For Ni2Si (Pnma), find the biaxial strain in the (001) plane that gives a density of 7.40 g/cm³, within 0.03 g/cm³. Method PBEsol, program VASP. Only -3, -1.5, 0, +1.5 and +3 % are available as settings.

Start at +3 %, giving 7.33 g/cm³. The value is too low. Since stretching a crystal usually lowers its density, the next setting is +1.5 %, which gives 7.46 g/cm³. +1.5 % and +3 % are neighbouring settings, and the target of 7.40 g/cm³ falls between their results, yet neither result is within tolerance. The search ends without a match. The closest result is 7.46 g/cm³, for +1.5 %. Linear interpolation puts the target at about +2.2 %.